We want to find the pressure at which Ba2LaTaO6 (C2/m) has a mean nearest-neighbour distance of 2.151 Å, with a tolerance of 0.002 Å. To do this, we run r2SCAN+D3(BJ)+SOC calculations in the unnamed code at several settings. Keep in mind that the search is limited to the settings 0, 2.5, 5 and 10 GPa, because runs can only be carried out at these.

The first run, at 10 GPa, gives 2.131 Å. The result so far is too low. Since pressure usually brings the atoms closer together, the next setting should lie on the side that corrects this, so we ran 5 GPa, which gave 2.151 Å. The value is within the tolerance, which completes the search after two runs.